Among 10 crystals that contain iron, the aim is to find one whose net spin moment per atom equals 0.95 μB to within 0.04 μB. Candidates are calculated one after another with LDA in FLEUR MaX-R8.1. Structural relaxation preceded these calculations and was performed with rev-vdW-DF2.

The table below lists the density of states near the Fermi level of every candidate, taken from earlier calculations.

| candidate | structure | DOS within 0.2 eV of the Fermi level (states/eV per atom) |
|---|---|---|
| FeTe | rock salt | 2.34 |
| NbFeSe4 | P-6m2 | 0.73 |
| FeCl2 | R-3m | 0.84 |
| FeCuI4 | P2/m | 1.10 |
| FeBr2 | CdI2 type | 1.03 |
| FeBi2Se4 | R-3m | 0.73 |
| FeBPN | P-6m2 | 0.63 |
| LiFeH4 | Cmmm | 0.42 |
| FeTe | P4/nmm | 0.86 |
| TaFeTe4 | P2/m | 0.57 |

Among crystals that contain iron, a higher density of states near the Fermi level mostly goes with a larger net spin moment per atom, according to earlier results. The search makes use of this.

The calculation for FeBr2, taken first, yields 1.33 μB. Because the result is too high, FeBPN is calculated next. Its density of states near the Fermi level of 0.63 states/eV per atom is lower, and it yields 0.28 μB. The last two results, joined by a straight line, point to a density of states near the Fermi level of about 0.89 states/eV per atom. FeTe (P4/nmm), with 0.86 states/eV per atom, is the closest remaining candidate and gives 0.94 μB. This is the crystal that was looked for, and the search ends.